Goal: a minimum optical phonon frequency of 130.3 cm⁻¹, within 3.0 cm⁻¹. Candidates: 12 crystals with the Heusler structure. Method: PBE in VASP 6.6.1, one candidate per run. Earlier calculations give the mean nearest-neighbour distance of each candidate. The table lists them.

| candidate | mean nearest-neighbour distance (Å) |
|---|---|
| FeCo2Pt | 2.54 |
| MgScAg2 | 2.93 |
| LiAg2Sn | 2.89 |
| LiAg2Pb | 2.98 |
| LiCd2Ru | 2.81 |
| MnNi2P | 2.47 |
| CuRh2Sn | 2.69 |
| Ag2AuSn | 2.94 |
| LiAg2Ge | 2.79 |
| Ag2PdSn | 2.88 |
| MgInNi2 | 2.68 |
| Li2LaAl | 3.02 |

Earlier results for crystals with the Heusler structure help here. In these, the minimum optical phonon frequency is mostly lower when the mean nearest-neighbour distance is larger. First candidate: Ag2AuSn. Result: 71.9 cm⁻¹. That is too low. So a crystal with a smaller mean nearest-neighbour distance is next: MgInNi2, with 2.68 Å. It gives 129.3 cm⁻¹. This crystal matches the target. The search ends.